## Screening of crystals of space group R3m for a given density

Among 11 crystals of space group R3m, we searched for one with a density of 1.802 g/cm³ to within 0.300 g/cm³. Each candidate was calculated in turn with PET-OMat-S as implemented in UPET. For all candidates, the mean atomic mass is known in advance, as listed below.

```
candidate    mean atomic mass (u)
K4MgAsP                        41
TiTaC2                         63
Si5GeSn2                       56
Si3Sn5                         85
Sc2GaIn2N5                     46
Cr2Pt2SnSb                    122
MgZnIN                         58
TaWMoC2                        97
SnGeSiC                        58
ScGe3B3                        42
Zn3Hg2Se3S2                    90
```

Earlier results for crystals of space group R3m show that those with a higher mean atomic mass mostly have a higher density. This trend guides the choice of candidates. For the first candidate, ScGe3B3, the density came out as 4.144 g/cm³. To lower the result, the next candidate needed a lower mean atomic mass. K4MgAsP, with 41 u, gave 1.766 g/cm³. It is therefore the crystal that was looked for. The search required two runs.